For AlN (rock salt), the strain along [001] under uniaxial stress giving a uniaxial stress of -3.034 GPa within 0.600 GPa is located with PBEsol calculations in VASP 6.6.1. Calculations can be carried out only at -1.5, -0.75, +0.75 and +1.5 %.

The first run, at +1.5 %, gives 5.026 GPa. It is known that more stretching needs more tensile stress. With the current value too high, +0.75 % was therefore chosen next, and 2.625 GPa was obtained. From a straight line through the last two results, the target is expected at about -1.02 %. The run at -0.75 %, the nearest possible, gives -2.860 GPa. The target is met at -0.75 % with -2.860 GPa. In all, three runs were made.